It is to be determined at which biaxial strain in the (001) plane a strain normal to the plane of 0.3 % ± 0.1 % is obtained for C (diamond). PBEsol calculations are run in VASP for this. Runs can be performed at the following settings only: -2.4, -1.2, +1.2 and +2.4 %.

The search is started at -2.4 %, where 0.6 % results. It is known that a crystal that is stretched in a plane usually gets thinner across it. With the current value too high, the search was therefore moved to +1.2 %, which gave -0.3 %. The linear estimate from the last two runs is about -1.2 %. At -1.2 %, the closest setting available, 0.3 % is obtained. The target of 0.3 % is reached within the tolerance. No further settings were tried.

All runs described above are listed in the table below, in the order in which they were carried out.

```
strain (%)  normal strain (%)
-2.4                      0.6
1.2                      -0.3
-1.2                      0.3
```